One candidate at a time, rev-vdW-DF2 calculations in VASP give the change in volume per atom of 13 point defects in crystals that contain molybdenum, until one reaches 3.9 % within 0.3 %. The table below collects the distance to the site's neighbours of all candidates, as obtained in earlier calculations.

| candidate | crystal structure | defect | mean distance to neighbours (Å) |
|---|---|---|---|
| Ti2WMoTe8 | P3m1 | Cl-doped, cell of 36 atoms | 2.5232 |
| W3MoSe6S2 | P3m1 | 25% Br | 2.7027 |
| TaMo3Se8 | P-6m2 | 3.12% Bi | 2.8992 |
| Mo4Te5Se3 | Pm | 10% P | 2.4376 |
| NbMoTeSe3 | P3m1 | As-doped, cell of 24 atoms | 2.5612 |
| VMoS4 | P-6m2 | Sb-doped, cell of 24 atoms | 2.5536 |
| Mo4Te3Se3S2 | P3m1 | Sb-doped, cell of 36 atoms | 2.8035 |
| TiWMoS6 | P3m1 | 4.17% As | 2.5529 |
| MoTe2 | P6_3/mmc | 12.5% In | 2.9588 |
| Mo2Te3Se | Pmm2 | 12.5% Bi | 2.9838 |
| WMoTe3S | P3m1 | 8.33% Sb | 2.7767 |
| Mo2TeSeS2 | P3m1 | P-doped, cell of 24 atoms | 2.4544 |
| WMo3Se8 | P-6m2 | Nb-doped, cell of 36 atoms | 2.5783 |

Among point defects in crystals that contain molybdenum, a larger distance to the site's neighbours mostly goes with a larger change in volume per atom, according to earlier results. This guides the choice of candidates.

For Nb-doped WMo3Se8, the first candidate, the result is 0.3 %.

Too low. The next candidate, TaMo3Se8 with 3.12% Bi, has a larger distance to the site's neighbours of 2.8992 Å and gives 0.8 %.

The result lies below the target. Next is Mo2Te3Se with 12.5% Bi, whose distance to the site's neighbours of 2.9838 Å is larger, and the calculation gives 4.6 %.

The last two results define a straight line that meets the target at a distance to the site's neighbours of about 2.9682 Å. The nearest remaining candidate, MoTe2 with 12.5% In at 2.9588 Å, yields 3.9 %.

With this value inside the tolerance, the crystal is the one sought, and the workflow finishes after four runs.